To find which of 9 crystals that contain zirconium reaches an effective hole mass of 0.662 mₑ within 0.040 mₑ, the candidates are calculated one by one with PBE in GPAW. Relaxed structures were taken from a prior step with r2SCAN. For each candidate, the band gap is already known from earlier calculations and is given in the following table.

```
candidate	structure	band gap (eV)
Ba2ZrTiO6	P4/mmm	2.3
SrZrAl2O6	P4/mmm	1.8
ZrTiGe2O6	I4mm	1.6
ZrSiO4	P4/nbm	3.4
ZrHfTiPb3O9	P3m1	2.8
BaZr2PbO6	Amm2	3.4
CaZrAl2O6	P4/mmm	1.8
ZrP2S6	Fdd2	2.0
ZrSi2GeO8	C2/m	3.0
```

Earlier results for crystals that contain zirconium show that those with a larger band gap mostly have a larger effective hole mass. This guides the choice among the candidates.

First, Ba2ZrTiO6 is calculated, giving an effective hole mass of 1.272 mₑ.

Too high a result points to a smaller band gap, and ZrTiGe2O6, at 1.6 eV, is calculated next, yielding 0.683 mₑ.

Since the result is close enough to the target of 0.662 mₑ, this is the crystal sought, found after two runs.